This entry searches 12 crystals of four elements for a band gap of 2.3 eV. A deviation of 0.1 eV is accepted. Each candidate is calculated in turn with SCAN in VASP 6.6.1. The crystal structures had been relaxed beforehand with PBE.

The candidates and their known mean atomic masses are listed below.

```
candidate    structure  mean atomic mass (u)
Li8WSnO8           P-1                    27
Sc3Al3In2N8         Cm                    35
SiGeSnO6            P2                    35
SrTi2PbO6        I-42m                    49
NaCrTeS4          P2/m                    47
SiGe2SnO8         Pmmm                    35
HfMo2SnS8         C2/m                    62
Zn5CdSeS5         P3m1                    57
Ba2HfPbO6       P4/mmm                    76
AlGa3In4N8          Pm                    50
CoNiRu2Si8        P4mm                    45
BaSn2PbO6        Fm-3m                    68
```

Among crystals of four elements, a higher mean atomic mass mostly goes with a smaller band gap. This rule comes from earlier results. It is used to pick the next candidate.

The search starts with Ba2HfPbO6. The result is 0.4 eV. The target is higher. Hence AlGa3In4N8 is tried, whose mean atomic mass is lower at 50 u. Its value is 0.8 eV. The result falls short. Next comes Li8WSnO8, with a lower mean atomic mass of 27 u. The calculation gives 2.6 eV. The value is too high. The search moves to a higher mean atomic mass. For Sc3Al3In2N8, with 35 u, the result is 2.3 eV. This result meets the target of 2.3 eV. The search ends with this crystal.